I want to find which of 10 crystals of space group Cm has an effective electron mass of 0.715 mₑ, within 0.060 mₑ. I calculate the effective electron mass one candidate at a time with mBJ in VASP. Before these calculations I relaxed the structures with r2SCAN. Below is the band gap of each candidate, taken from earlier calculations.

```
candidate    band gap (eV)
Mg2SiSnO6            3.909
AlGa2Sb3             0.925
AlIn3SbAsP2          0.905
Sc3AlIn3N7           2.186
Sc3InO6              5.013
Y2AlIn3N6            1.430
ScAlGa2O6            5.075
TaNb3N4O4            2.446
Hf2Sn2SeS7           1.002
Al2GaInO6            4.064
```

For crystals of space group Cm, earlier results suggest that the effective electron mass is mostly larger when the band gap is larger. I pick the next candidate with this in mind.

Starting with Y2AlIn3N6, I obtain an effective electron mass of 0.165 mₑ. Too low, so I move to a larger band gap and pick TaNb3N4O4 (2.446 eV). The result is 1.558 mₑ. Going by a straight line through the last two results, the target lies near a band gap of 1.831 eV. The closest remaining candidate is Sc3AlIn3N7, at 2.186 eV, which gives 0.635 mₑ. This entry ends the search. Judging by the computed values and the rule I followed, the target crystal would need a band gap from 2.186 eV to 2.446 eV. I could not find an untried candidate within those bounds. Of all results, Sc3AlIn3N7's 0.635 mₑ was the closest.